We look among 11 crystals that contain lead for an effective electron mass of 0.85 mₑ, within 0.03 mₑ. The effective electron mass is computed for a single candidate at a time, using r2SCAN in the unnamed code.

Past calculations have worked out the minimum direct gap for each of these crystals. The table below collects them.

```
candidate,minimum direct gap (eV)
SrTi2PbO6 (Amm2),2.96
MgPbAsP (I2_12_12_1),0.48
Cs2GePbI6 (Fm-3m),1.15
ZrAl2PbO6 (P4/mmm),3.06
Zn2Cd2GePbO8 (Pmm2),0.73
LaAgPbTeO6 (F-43m),0.87
Sn9Pb3O16 (C222),0.61
InPbAsSe (R3m),1.00
PbF2 (Pnma),5.01
LaNbPb2O6 (Pmm2),2.36
SiSn2PbO8 (P2),1.51
```

The choice follows a trend seen in earlier results for crystals that contain lead. In these crystals, the effective electron mass mostly rises with the minimum direct gap. A larger minimum direct gap usually means a larger effective electron mass.

First up is Sn9Pb3O16, with an effective electron mass of 0.31 mₑ. That falls short. Next is ZrAl2PbO6, whose minimum direct gap is larger at 3.06 eV. The calculation yields 0.75 mₑ. To bring the value up, we need a larger minimum direct gap. PbF2 has 5.01 eV and gives 0.85 mₑ. This is the crystal the search was looking for.